The volume per atom of ZrNbRu2Si2 (Pm) was calculated with UPET at the PET-OMat-S level for several values of the biaxial strain in the (010) plane, until a value of 15.590 Å³ was reached within 0.020 Å³. The available settings are restricted to -1, 0, +1 and +2 %.

The first calculation, performed at +2 %, yielded 15.720 Å³.
The value obtained so far was too high. Since stretching a crystal usually gives it more volume, the search moved to +1 %, which gave 15.603 Å³.
At +1 %, the value of 15.603 Å³ agrees with the target of 15.590 Å³, so no further runs were needed beyond these two runs.